Using GFN1-xTB in tblite, runs at several settings of share of Br replaced by Cl are made until the Poisson's ratio of AgBr (rock salt) lies within 0.0010 of 0.4326. At settings other than 0, 25, 50, 75 and 100 %, no runs are possible.

To begin, 25 % is tried, giving 0.4171. That is too low, and one run alone does not show which way to go, so a second run is made at 75 %. It gives 0.4302. Not far enough yet, so the search continues past the last setting to 100 %, with 0.4326. The search therefore ends here, after three runs, with a result close enough to 0.4326.